This part of the report searches 15 tellurium vacancies for one with a defect formation energy of 1.608 eV, within 0.040 eV, and the defect formation energy of each candidate is calculated in turn with PBE+D3(BJ) in VASP.

Earlier calculations provide the outward shift of the neighbours of all the candidates, and these values are collected in the following table.

| candidate | crystal structure | defect | mean outward shift of neighbours (Å) |
|---|---|---|---|
| Sb2TeSe2 | R-3m | Te vacancy, cell of 34 atoms | -0.191 |
| Sb2Te2Se | Cm | Te vacancy (site 1 of 4), cell of 29 atoms | -0.178 |
| NiTe2 | CdI2 type | Te vacancy, cell of 26 atoms | 0.166 |
| Mo4Te3SeS4 | Pm | Te vacancy (site 3 of 3), cell of 23 atoms | -0.065 |
| WMoTeSe3 | P3m1 | Te vacancy, cell of 23 atoms | -0.076 |
| Bi5SbTe6 | P3m1 | Te vacancy (site 2 of 6), cell of 35 atoms | -0.185 |
| WTeS | P-3m1 | Te vacancy, −2.25% biaxial strain in the (0001) plane, cell of 23 atoms | -0.096 |
| Mo2TeSeS2 | P3m1 | Te vacancy, cell of 23 atoms | -0.055 |
| Sb4Te3Se3 | C2/m | Te vacancy (6-fold site), cell of 29 atoms | -0.199 |
| WMoTe4 | P2_1/m | Te vacancy (site 2 of 4), cell of 23 atoms | 0.107 |
| In4TeSe2S | P3m1 | Te vacancy, cell of 31 atoms | -0.350 |
| CdGe2SnTe2 | R3m | Te vacancy (next to 3 Sn), cell of 23 atoms | -0.461 |
| ReMo3Te4S4 | Pm | Te vacancy (site 2 of 4), cell of 23 atoms | -0.111 |
| Sb6Te8Se | Cm | Te vacancy (site 5 of 8), cell of 29 atoms | -0.173 |
| BiSb3Te3Se3 | R3m | Te vacancy (site 3 of 3), cell of 29 atoms | -0.155 |

Previous results for tellurium vacancies reveal a tendency for a larger outward shift of the neighbours to accompany a higher defect formation energy, and the candidates were chosen with this in mind.

1. I started with the Te vacancy in Mo4Te3SeS4, and its defect formation energy comes out as 2.363 eV.
2. The result is too high, which points to a smaller outward shift of the neighbours. The next candidate is therefore the Te vacancy in CdGe2SnTe2, with an outward shift of the neighbours of -0.461 Å, and it gives 0.950 eV.
3. A linear estimate from the last two results places the target near an outward shift of the neighbours of -0.277 Å. Among the candidates left, the Te vacancy in In4TeSe2S is closest at -0.350 Å, and its result is 1.442 eV.
4. As this is too low, a crystal with a larger outward shift of the neighbours was needed, so the Te vacancy in Sb2TeSe2 (outward shift of the neighbours of -0.191 Å) came next and gave 1.852 eV.
5. Because the last result is too high, the Te vacancy in Sb4Te3Se3 was taken next, as its outward shift of the neighbours of -0.199 Å is smaller, and the calculation gives 1.621 eV.

This meets the target of 1.608 eV within the tolerance, so the search ends with this crystal after five runs.